## Screening crystals that contain lanthanum for a target transverse speed of sound

Which of 10 crystals that contain lanthanum reaches a transverse speed of sound of 2.94 km/s, within 0.10 km/s? To answer this, I computed the transverse speed of sound of one candidate at a time with r2SCAN in VASP. For all candidates the mean atomic mass is available beforehand. I list it in the following table.

```
candidate	structure	mean atomic mass (u)
La3Mg	Cu3Au type	110.26
LaAlHg2	Heusler	141.77
La2O3	R-3c	65.16
KLaSn2O6	P4/mmm	51.14
LaMg3	Fm-3m	52.96
LaSc2AlN4	P2/m	38.98
LaH2	fluorite	46.98
LaAs	rock salt	106.92
LaPtSb	half-Heusler	151.92
LaB6	Pm-3m	29.11
```

For crystals that contain lanthanum, previous results indicate that the transverse speed of sound is mostly lower when the mean atomic mass is higher. This guided my selection.

I began with LaAs and found a transverse speed of sound of 2.72 km/s. The result lies below the target, which calls for a lower mean atomic mass. I took La2O3, at 65.16 u, and its calculation gave 2.61 km/s. The calculation for La2O3 departs from the rule of thumb, moving away from the target. Other factors besides the mean atomic mass evidently play a role. I proceeded with the search. Since the result is below the target, the next candidate was LaMg3, with a lower mean atomic mass of 52.96 u. This gave 2.93 km/s. With this result inside the tolerance, I identified this crystal as the one sought.